Finding a crystal with a set shortest interatomic distance among crystals of space group P6_3/mmc that contain nitrogen

Our task is to find, among 8 crystals of space group P6_3/mmc that contain nitrogen, a crystal whose shortest interatomic distance is 2.05 Å, within 0.02 Å. Each candidate is calculated in turn with PBEsol, using the unnamed plane-wave code.

The following table gives the mean atomic mass of all candidates, known before the search begins.

| candidate | mean atomic mass (u) |
|---|---|
| Ti2InN | 56.1 |
| Zr2InN | 77.8 |
| AlN | 20.5 |
| NbN | 53.5 |
| Ti2AlN | 34.2 |
| Be3N2 | 11.0 |
| BN | 12.4 |
| Ti4AlN3 | 32.6 |

To choose the next candidate, we use a trend seen in earlier results for crystals of space group P6_3/mmc that contain nitrogen: where the mean atomic mass is higher, the shortest interatomic distance is mostly larger as well. The first candidate is Zr2InN, and its shortest interatomic distance comes out as 2.25 Å. This is too high, so we turn to a crystal with a lower mean atomic mass: Ti2InN, whose mean atomic mass is 56.1 u. It gives 2.08 Å. The last two results, joined by a straight line, reach the target at a mean atomic mass of roughly 52.3 u. NbN, with 53.5 u, is the nearest candidate left, and its result is 2.19 Å. The value for NbN lies further from the target, which the rule of thumb did not predict. So the mean atomic mass is not all that matters, and we go on. Since we are above the target, we choose a crystal with a lower mean atomic mass. Ti2AlN, at 34.2 u, gives 2.06 Å. We have found it: Ti2AlN, with 2.06 Å, after four runs.